Finding a set longitudinal speed of sound among crystals of space group C2/m

The question is which of 15 crystals of space group C2/m reaches a longitudinal speed of sound of 6.571 km/s, within 0.100 km/s. Each candidate is calculated in turn, with MACE-MPA-0 in MACE. For each candidate, earlier calculations provide the mean nearest-neighbour distance. These values are listed below.

```
candidate   mean nearest-neighbour distance (Å)
Ca4SeCI2                                  2.775
W3Mo4                                     2.736
Zr5WN6                                    2.253
ZrHf3N4                                   2.255
Pd3PtSi8                                  2.406
CoPt                                      2.577
MgFeS2O8                                  1.576
HfTiN2                                    2.162
TaNb4As5                                  2.593
KSn2BiO6                                  2.106
Y4AlN5                                    2.329
NaScMn4As4                                2.496
Hf4VCr2N7                                 2.148
Co5Pd2                                    2.483
MnZnTe2                                   2.880
```

Earlier results for crystals of space group C2/m show a trend. Those with a larger mean nearest-neighbour distance mostly have a lower longitudinal speed of sound. This guides the choice of candidates.

First candidate: Co5Pd2. Its longitudinal speed of sound comes out at 5.454 km/s. This is too low. The next choice is HfTiN2, whose mean nearest-neighbour distance is smaller, at 2.162 Å. It gives 6.634 km/s. This crystal meets the target. The search is complete.